In this part we want to find the biaxial strain in the (0001) plane at which the volume per atom of SiO2 (P6_222) reaches 14.08 Å³, within 0.01 Å³. To answer this we ran calculations with PBE in VASP. The runs were limited to 0, +0.5, +1 and +1.5 %, so no other settings were available to us.

At 0 %, the result is 14.03 Å³. So far the value is too low. We know that stretching a crystal usually gives it more volume, so the next step was +1 %, which gave 14.14 Å³. A straight line through the last two runs reaches the target at about +0.45 %. The nearest setting we can use is +0.5 %, and it gives 14.08 Å³. That lies within the tolerance of the target, so no more runs are needed.